The task is to find the pressure at which NaBH4O4 (P2_1/c) has a band gap of 7.897 eV, within 0.010 eV, using PBE0@PBE in GPAW. Before these calculations, the structures had been relaxed with PBE+D3(BJ). Calculations are available only at the following settings: 0, 0.5, 1 and 2 GPa.

The search begins at 0 GPa, with a result of 7.779 eV.
Because the first setting lay at the limit of the range and the value came out too low, only one side is left to search. The run at 1 GPa gives 7.899 eV.
With 7.899 eV at 1 GPa, the target of 7.897 eV is met after two runs.
Exactly 7.897 eV would follow at about 0.983 GPa, by interpolation between the runs.